For Al3InAs2P2 (Pmm2), the aim is to find the pressure at which the lattice parameter c comes to 11.388 Å, within 0.004 Å, using PBE calculations in GPAW 26.7.0. Within this work, runs are possible at 0, 0.5, 1 and 1.5 GPa and at no other settings.

Starting at 0 GPa, the calculation gives 11.468 Å. It is known that pressure usually shortens the lattice parameters. With the present value too high, the next run therefore uses 1 GPa, which yields 11.413 Å. From a straight line through the last two points, about 1.45 GPa should reach the target. Running at the nearest setting, 1.5 GPa, gives 11.387 Å. This is within the tolerance, so the search ends here.

The complete set of runs, arranged in the order in which they were made, is given in the table that follows.

```
pressure (GPa)   c (Å)
0               11.468
1               11.413
1.5             11.387
```